At which pressure does the entropy at 298 K of CoSi2 (fluorite) come to 19.33 J/(K·mol of atoms), within 0.04 J/(K·mol of atoms)? I tried to answer this with PET-OMAD-S calculations in UPET. Only the following settings could be computed: 0, 1.5, 3 and 4.5 GPa.

I began with 0 GPa, which gives 19.85 J/(K·mol of atoms). At the edge of the available range, the first setting gives a value above the target. The search is thus restricted to one side. Setting 3 GPa is tried next and yields 19.35 J/(K·mol of atoms). This falls within the tolerance, and I stopped there.